Biaxial strain in the (010) plane and the strain normal to the plane of Al4NiPt2Ru (Cmmm)

This search looked for the biaxial strain in the (010) plane that brought the strain normal to the plane of Al4NiPt2Ru (Cmmm) to −1.633 %, within 0.300 %, using PET-OMat-S calculations in UPET 0.3.1. The settings open to the runs were limited to -2, -1, +1 and +2 %.

A first run was made at −2 %, giving 3.014 %. The value so far was too high. Since a crystal that is stretched in a plane usually gets thinner across it, the next run used −1 %, which gave 1.496 %. From the last two runs, a linear estimate placed the target near +1.1 %. The closest setting that could be used was +1 %, where the value was −1.561 %. That value was close enough to −1.633 %, and the search stopped there, having taken three runs.

All runs described above are listed below in the order in which they were carried out.

| strain (%) | normal strain (%) |
|---|---|
| −2 | 3.014 |
| −1 | 1.496 |
| 1 | −1.561 |